Screening crystals that contain iron by maximum zone-centre phonon frequency without LO shift: a guide for beginners

Here we search among 8 crystals that contain iron for a crystal with a maximum zone-centre phonon frequency without LO shift of 247.77 cm⁻¹, give or take 2.00 cm⁻¹. Each candidate is calculated separately with MEAM in LAMMPS. For each candidate we also know the bulk modulus from previous calculations. These values are collected in the following table.

| candidate | structure | bulk modulus (GPa) |
|---|---|---|
| Fe2Co3Ni2 | I4mm | 189.8 |
| Fe4Ni | R-3m | 175.4 |
| Fe6Co5Ni | Pmmm | 210.0 |
| CrFeNi2 | P4mm | 176.9 |
| MnFe2 | Fmmm | 161.7 |
| MnFe2CoNi8 | P4/mmm | 183.2 |
| FeCoNi6 | P4/mmm | 189.9 |
| FeCoNi | C2/m | 201.9 |

To choose among the candidates, we rely on earlier results for crystals that contain iron. In those, a higher bulk modulus has mostly been accompanied by a higher maximum zone-centre phonon frequency without LO shift.

The first candidate is MnFe2CoNi8, and the calculation gives a maximum zone-centre phonon frequency without LO shift of 301.62 cm⁻¹.

Since the result is too high, the next candidate should have a lower bulk modulus. MnFe2, at 161.7 GPa, gives 246.88 cm⁻¹.

With this result we have found the crystal we were after, and no further calculations are needed. In total, the search for 247.77 cm⁻¹ took two runs.